### Finding the strain along [0001] under uniaxial stress that gives LiIO3 (P6_3) a chosen volume per atom

Our target is a volume per atom of 12.833 Å³ for LiIO3 (P6_3), with a tolerance of 0.010 Å³. The setting we vary is the strain along [0001] under uniaxial stress, and each run uses PBEsol in SIESTA. Only the settings 0, +1, +2 and +3 % can be used for runs.

Our first setting is 0 %. The result is 12.734 Å³. The next run uses +2 %. It was chosen because the value so far is too low and because stretching a crystal usually gives it more volume. The result is 12.929 Å³.

From a straight line through the last two points, the target should lie near +1.0 %. The nearest setting we can use is +1 %, and it gives 12.832 Å³. The result is within the tolerance, which ends the search.